# A crystal with the wanted elastic constant C11 among crystals that contain zinc

The question is which of 10 crystals that contain zinc has an elastic constant C11 of 202.43 GPa, within 9.00 GPa. I calculate the elastic constant C11 with SevenNet-0 in SevenNet 0.13.0, one candidate at a time. From earlier calculations, the candidates have the following values of formation energy.

```
candidate  structure  formation energy (eV/atom)
ScZnAlO4         R3m                      -2.777
HfZnO3           R3c                      -2.672
Mg3ZnS4        Pm-3m                      -1.185
ZnPbTe2         R-3m                      -0.318
Li2Zn3Te4      P-43m                      -0.661
Zn4CdS5        I-4m2                      -0.769
Zn2GaPt        F-43m                      -0.295
HfZnO3           R-3                      -2.634
MgZnO2         P-4m2                      -2.056
MgZnSe2          R3m                      -0.977
```

The choice follows a trend from earlier results for crystals that contain zinc: a higher formation energy mostly comes with a lower elastic constant C11.

1. First comes HfZnO3 (R-3). Its elastic constant C11 is 264.78 GPa.
2. Since the result lies above the target, I pick MgZnO2, whose formation energy is higher at -2.056 eV/atom. It gives 199.05 GPa.

That is within the tolerance, so this is the crystal the search was for.